Here I looked for the pressure that gives Nb3WO8 (Immm) a lattice parameter c of 6.967 Å, allowing a deviation of 0.008 Å. All runs used PBEsol in SIESTA 5.4.2. Since the calculations can only be done at 0, 5, 10 and 20 GPa, the question really comes down to which of these settings gets closest.

Starting at 0 GPa, the value is 6.992 Å.

The current result is too high, and pressure usually shortens the lattice parameters. Putting those two together, the next setting to try was 5 GPa. It gave 6.952 Å. Neither 0 GPa nor 5 GPa gives a value within the tolerance, although the target of 6.967 Å lies between their results and they are adjacent settings. The closest is 5 GPa, with 6.952 Å. A linear estimate places the target at about 3.1 GPa.